# Finding a target formation energy in crystals of space group Pm that contain boron

The task is to find, among 13 crystals of space group Pm that contain boron, a crystal with a formation energy of -0.21 eV/atom, give or take 0.02 eV/atom. We compute the candidates one by one with r2SCAN in GPAW.

The mean atomic mass of each candidate is already known:

| candidate | mean atomic mass (u) |
|---|---|
| InBSbAs | 81 |
| B12Bi2SbAs3P6 | 45 |
| MnW3B8 | 58 |
| Sc3B5As8 | 49 |
| Ga2B2Sb3As | 75 |
| In3B5As8 | 62 |
| Al3B5As8 | 46 |
| B12BiSb2As3P6 | 41 |
| Al2In4B2Sb3As5 | 80 |
| In3BN4 | 51 |
| AlBSbAs | 59 |
| Fe3CoB4 | 34 |
| B5Sb3As8 | 64 |

Earlier results show a trend for crystals of space group Pm that contain boron. A higher mean atomic mass usually comes with a higher formation energy. We choose candidates with this in mind.

The search begins with Al3B5As8. The result is 0.06 eV/atom.

Above target. Fe3CoB4 has a lower mean atomic mass, 34 u, and gives -0.21 eV/atom.

The result meets the target of -0.21 eV/atom, so this is our crystal.